Tuning the volume per atom of GaAgO2 (R-3m) by varying the strain along [0001] under uniaxial stress

We sought the strain along [0001] under uniaxial stress at which the volume per atom of GaAgO2 (R-3m) reaches 12.63 Å³, within 0.01 Å³. The volume per atom was calculated with CHGNet 0.3.0 in the chgnet package. Only -0.8, 0, +0.8 and +1.6 % are available as settings for the runs.

The first run, at 0 %, gives 12.56 Å³.

The current result is too low. Because stretching a crystal usually gives it more volume, the search moved to +1.6 %, which gave 12.64 Å³.

The target was 12.63 Å³, and this result is within the tolerance. The search ended after two runs.

From interpolation between the runs, we estimate that 12.63 Å³ is met exactly at about +1.400 %.